Search over biaxial strain in the (11-20) plane for the target mean nearest-neighbour distance of WO3 (P6/mmm)

The question is which biaxial strain in the (11-20) plane gives WO3 (P6/mmm) a mean nearest-neighbour distance of 1.8634 Å, within 0.0020 Å. It was answered by calculations with HSE06 in the unnamed plane-wave code. Calculations are available only at the following settings: -2.4, -1.2, 0, +1.2 and +2.4 %.

The first run, at 0 %, gives 1.8927 Å. The value so far is too high. Since stretching a crystal usually moves its atoms apart, the next setting to try is −1.2 %, which gives 1.8784 Å. From the last two runs, a linear estimate places the target at about −2.5 %. At −2.4 %, the closest available setting, the result is 1.8644 Å. That meets the target within the tolerance, which ends the search after three runs.